### The bulk modulus of crystals that contain tin compared with a target value

A crystal with a bulk modulus of 70.6 GPa, to within 5.0 GPa, is to be found among 12 crystals that contain tin. Each candidate is calculated in turn with r2SCAN in the unnamed plane-wave code. Values of the volume per atom from earlier calculations are given below for all candidates.

```
candidate,volume per atom (Å³)
BaSnO2 (P4mm),18.6
SiGeSn2O8 (Imm2),10.3
La2SnPbO2 (P4mm),23.9
CdSnAsP (Cc),26.9
Si4Ge5Sn (I-4m2),22.6
KLaSn2O6 (P4/mmm),13.4
Ba3Sn2O7 (I4/mmm),15.5
Sn3PbSe3S (P4/mmm),27.1
Ge3Sn2C (Imm2),22.2
Si9GeSn2 (Fmm2),23.7
Si4Ge3Sn (Pm-3m),18.9
CuAgSn (half-Heusler),19.1
```

In the earlier results for crystals that contain tin, the bulk modulus was mostly lower for crystals whose volume per atom is larger. This trend guided the order in which candidates were examined.

1. For the first candidate, Sn3PbSe3S, a value of 55.1 GPa is found.
2. The last value lies below the target. Moving to a smaller volume per atom, CdSnAsP (26.9 Å³) is calculated, and 59.9 GPa is obtained.
3. Since the value is too low, a candidate with a smaller volume per atom is chosen. La2SnPbO2 (23.9 Å³) gives 63.1 GPa.
4. A straight line through the last two results puts the target at a volume per atom of about 16.9 Å³. Of the remaining candidates, Ba3Sn2O7 comes closest (15.5 Å³), and it gives 125.2 GPa.
5. A straight line through the last two results puts the target at a volume per atom of about 22.9 Å³. Of the remaining candidates, Si4Ge5Sn comes closest with 22.6 Å³, and it gives 77.2 GPa.
6. The straight line through the two latest results indicates a volume per atom of about 23.6 Å³. Among those left, Si9GeSn2, at 23.7 Å³, is nearest. It yields 74.8 GPa.

The target 70.6 GPa is thereby met, so this crystal was taken as the one looked for.